We determine the strain along [001] under uniaxial stress for which the minimum direct gap of Sr2NbAlO6 (P4/mmm) equals 1.152 eV within 0.008 eV, and we do so by running PBEsol calculations in VASP. Our runs are limited to the settings -2, -1, 0, +1 and +2 %.

The first run, at 0 %, gives 1.105 eV.

This is too low, and one run does not show which way to move, so we make a second run at +1 %. It gives 1.147 eV.

The result falls within the tolerance, so no further run is needed.